At which pressure does the static permittivity of Ta2O5 (C2/c) come to 30.63, within 0.10? Calculations with r2SCAN in the unnamed plane-wave code answer the question. A run is possible at 0, 3, 6 and 9 GPa, and at no setting in between or beyond.

The search begins at 0 GPa, which gives 32.09.

A value that is too high at the outermost setting leaves only one direction open. The search therefore tries 6 GPa next and obtains 30.67. This lies within the tolerance, so the search stops.